We want to find, among 10 point defects in crystals that contain hafnium, a crystal with a change in volume per atom of 2.223 %, allowing 0.100 % either way. The change in volume per atom is calculated for one candidate after another with PBE+D3(BJ) in VASP.

From earlier calculations, we already know the distance to the site's neighbours of each candidate. They are listed here.

| candidate | crystal structure | defect | mean distance to neighbours (Å) |
|---|---|---|---|
| Zr2HfS6 | C2/m | 25% Sb | 2.5935 |
| Hf4Se7S | Cm | Bi-doped, cell of 24 atoms | 3.0450 |
| HfSe2 | CdI2 type | Lu-doped, cell of 27 atoms | 2.7513 |
| Hf2TeSe3 | P3m1 | As-doped, cell of 24 atoms | 2.6444 |
| HfTiS4 | P-3m1 | As-doped, cell of 24 atoms | 2.5731 |
| ZrHf2Se4S2 | Cm | As-doped, cell of 27 atoms | 2.6658 |
| HfSn4Se3S7 | Cm | As-doped, cell of 30 atoms | 2.7329 |
| ZrHf3Se8 | P-3m1 | 12.5% I | 2.9416 |
| HfTiSe2S2 | Pm | N-doped, cell of 24 atoms | 1.9932 |
| Hf2Te3Se | P3m1 | Cl-doped, cell of 24 atoms | 2.7196 |

When we look at earlier results for point defects in crystals that contain hafnium, a larger distance to the site's neighbours tends to go with a larger change in volume per atom. That gives us a sensible way to choose.

We start with As-doped Hf2TeSe3. The calculation gives −1.401 %. Too low. The next candidate should have a larger distance to the site's neighbours, so we take ZrHf3Se8 with 12.5% I, at 2.9416 Å, and get 2.286 %. This is within the tolerance of the target, so this crystal is the one we were looking for.